## Identification of a crystal with a target minimum direct gap among crystals of space group R3m

Among 13 crystals of space group R3m, one is to be found whose minimum direct gap equals 1.53 eV within a tolerance of 0.10 eV. The candidates are calculated one after another, with PBE in Quantum ESPRESSO.

Earlier calculations give the formation energy of the candidates, which is tabulated below.

| candidate | formation energy (eV/atom) |
|---|---|
| Zn3Cd2Se2S3 | -0.677 |
| Y2ScInN4 | -1.233 |
| GaB3Sb2P2 | 0.095 |
| YSc3InN5 | -1.395 |
| ScBiO3 | -2.327 |
| AlGa4P5 | -0.470 |
| BaHfNCl | -1.244 |
| KScTeS | -1.485 |
| GeSnTeSe | -0.258 |
| Mg2SeS | -1.333 |
| SrZrHfSnO6 | -2.892 |
| Al5Sb4P | -0.214 |
| Cd6HgTe7 | -0.408 |

Earlier results for crystals of space group R3m show that those with a higher formation energy mostly have a smaller minimum direct gap. This is used to guide the choice of the next candidate.

The first candidate is Mg2SeS, and its minimum direct gap is found to be 2.63 eV.

This is too high, so a crystal with a higher formation energy is taken next: Cd6HgTe7, whose formation energy is -0.408 eV/atom. It gives 0.19 eV.

If the last two results are joined by a straight line, the target corresponds to a formation energy of roughly -0.916 eV/atom. Among those not yet calculated, Zn3Cd2Se2S3 (-0.677 eV/atom) is nearest, and the result is 0.67 eV.

From a linear estimate based on the last two results, the target should be met at a formation energy near -1.159 eV/atom. The closest candidate left is Y2ScInN4, with -1.233 eV/atom, for which 1.53 eV is obtained.

The search is concluded here, as this crystal gives the required value.